A target maximum zone-centre phonon frequency without LO shift among crystals of space group F-43m that contain silver

To find which of 15 crystals of space group F-43m that contain silver reaches a maximum zone-centre phonon frequency without LO shift of 279.7 cm⁻¹ within 20.0 cm⁻¹, the candidates are calculated one by one with SevenNet-0 in SevenNet 0.13.0. The table below lists the volume per atom of each candidate, taken from earlier calculations.

```
candidate,volume per atom (Å³)
AlCoAgRu,14.478
EuHfAgWO6,13.360
TiCu2Ag,14.656
AgAu2Bi,21.088
AlAgRhRu,15.050
AlNiAgRu,14.220
AlCuAgPt,14.978
AlCu2Ag,13.941
NiCu2Ag,13.120
AlCuAgRh,14.519
InCu4Ag,14.435
MgAg4Sn,20.504
Cu2AgSn,16.296
InAgIr4O8,13.224
GaAg2Pt,16.519
```

Within crystals of space group F-43m that contain silver, earlier results show that the maximum zone-centre phonon frequency without LO shift is mostly lower where the volume per atom is larger. This tendency guides the selection.

1. The first candidate is TiCu2Ag, with a maximum zone-centre phonon frequency without LO shift of 181.2 cm⁻¹.
2. With the value too low, EuHfAgWO6 follows, having a smaller volume per atom of 13.360 Å³. It gives 799.6 cm⁻¹.
3. According to a linear estimate from the last two results, the target lies at a volume per atom of about 14.450 Å³. Among those left, InCu4Ag is nearest (14.435 Å³) and gives 284.0 cm⁻¹.

Here the tolerance is met, and this crystal is the one that was looked for.